**Strain along [001] under uniaxial stress needed to reach a target density in PbClF (P4/nmm)**

For PbClF (P4/nmm), the question is which strain along [001] under uniaxial stress gives a density of 7.364 g/cm³, within 0.003 g/cm³. Calculations with PET-OMAD-S, run in UPET 0.3.1, are used to answer it. For this question, results exist at -4.5, -3, -1.5 and 0 % only.

Run one is made at 0 %. It gives 7.292 g/cm³. The value so far is too low. Since stretching a crystal usually lowers its density, the next setting to try is -3 %, which gives 7.356 g/cm³. The last step went the right way but not far enough, so the next run goes further, to -4.5 %. It gives 7.373 g/cm³. Here the target falls in a gap. The results for the neighbouring settings -4.5 % and -3 % lie on either side of 7.364 g/cm³, and neither is within the tolerance. The nearest is -3 %, which gives 7.356 g/cm³. A linear estimate between the two places the target at roughly -3.7 %.